# What biaxial strain in its plane gives Ga2SeS (single layer) the mean nearest-neighbour distance we want?

At which biaxial strain in its plane does the mean nearest-neighbour distance of Ga2SeS (single layer) reach 2.4140 Å, give or take 0.0020 Å? Calculations with PBE+D3(BJ) in CP2K can answer that. Only 0, +1.5, +3 and +4.5 % are available as settings for the runs.

To begin with, a run at +3 % gives 2.4415 Å. With the current value too high, we can use a simple physical fact. Stretching a crystal usually moves its atoms apart. Following this, the search moves to 0 % and obtains 2.4153 Å. With this result inside the tolerance, the search is complete after two runs.